Using SIESTA 5.4.2 with LDA, the band gap is calculated for candidates from 11 crystals of space group C2, one at a time, until one reaches 0.9 eV within 0.1 eV. The geometries used here are not relaxed with the same method as the properties. They come from an earlier relaxation with PBE. Each candidate's mean atomic mass is known beforehand and is given in the table below.

<table>
<tr><th>candidate</th><th>mean atomic mass (u)</th></tr>
<tr><td>HfSi4Ge2SnO16</td><td>33.78</td></tr>
<tr><td>Na2TaNbO6</td><td>41.58</td></tr>
<tr><td>ScAlGa2In4N8</td><td>48.92</td></tr>
<tr><td>ScGaN2</td><td>35.67</td></tr>
<tr><td>PdPtF8</td><td>45.35</td></tr>
<tr><td>Li6TaNbO16</td><td>23.81</td></tr>
<tr><td>Co4SiGe7</td><td>64.35</td></tr>
<tr><td>HfSi2GeO8</td><td>36.27</td></tr>
<tr><td>Li2TaNbO6</td><td>38.37</td></tr>
<tr><td>HfTiSi3Ge</td><td>63.87</td></tr>
<tr><td>SrCaZr2Nb4O16</td><td>39.07</td></tr>
</table>

In earlier work on crystals of space group C2, those with a higher mean atomic mass were mostly found to have a smaller band gap. Candidates are picked with this in mind.

HfSi4Ge2SnO16 is taken first, and its band gap is 3.6 eV. With the value above the target, a candidate with a higher mean atomic mass is needed, and HfTiSi3Ge (63.87 u) gives 0.0 eV. The value falls short of the target, so the next candidate should have a lower mean atomic mass. ScAlGa2In4N8, at 48.92 u, gives 1.2 eV. The search ends without a match. Judging by the results so far and the rule used to guide the search, the sought crystal should have a mean atomic mass between 48.92 u and 63.87 u, yet none of the untried candidates falls within that range. The closest result was that of ScAlGa2In4N8, at 1.2 eV.